Solving for biaxial strain in the (0001) plane: the band gap of MgI2 (R-3m)

We look for the biaxial strain in the (0001) plane that brings the band gap of MgI2 (R-3m) to 3.19 eV within 0.01 eV, using PBE+D4 in VASP 6.6.1. Runs are possible at -2.4, -1.6, -0.8 and 0 %, and at no other setting.

A first run at 0 % returns 3.25 eV.

We start at the end of the available settings, and the value comes out too high. The remaining settings all lie on one side, so we take -1.6 % next and find 3.19 eV.

That is close enough to the target 3.19 eV, and the search ends. It takes two runs in total.